This section describes a search among 11 crystals of the CdI2 type for a minimum optical phonon frequency of 77 cm⁻¹, allowing 5 cm⁻¹. Candidates are calculated one at a time with PBE in VASP 6.6.1. The known values of the mean atomic mass for all candidates are collected in the table below.

```
candidate,mean atomic mass (u)
LiAu2,133.6
Cu2Pt,107.4
CaSi2,32.1
SrSi2,47.9
Ti2O,37.2
Na2F,21.7
V2N,38.6
MgSi2,26.8
Al2Sn,57.6
AuPt2,195.7
BaSi2,64.5
```

Earlier results for crystals of the CdI2 type show that those with a higher mean atomic mass mostly have a lower minimum optical phonon frequency. We use this to guide the choice among the candidates.

Starting with V2N, we obtain a minimum optical phonon frequency of 220 cm⁻¹. We are above the target, so a crystal with a higher mean atomic mass comes next. For AuPt2, with 195.7 u, the value is 54 cm⁻¹. Too low. Following the rule of thumb, we move to a lower mean atomic mass and calculate LiAu2 (133.6 u), which gives 35 cm⁻¹. Here the rule of thumb fails, since LiAu2 lies further from the target than before. Other factors besides the mean atomic mass play a part, and the search continues. Since the value is too low, we choose Cu2Pt, which has a lower mean atomic mass of 107.4 u. The calculation yields 79 cm⁻¹. This crystal therefore meets the target of 77 cm⁻¹ within the tolerance, and the search ends after four runs.